Task: find the strain along [100] under uniaxial stress at which the mean nearest-neighbour distance of TiTa (Cmmm) reaches 2.8365 Å, within 0.0004 Å. Calculations use PBE in CP2K 2026.2. We can run at -2.4, -1.2, 0, +1.2 and +2.4 % and at no other setting.

We begin at 0 % and get 2.8399 Å. It is known that stretching a crystal usually moves its atoms apart. The value is too high, so -2.4 % is the next setting. It gives 2.8366 Å. The target was 2.8365 Å. This result is within the tolerance, so the search stops.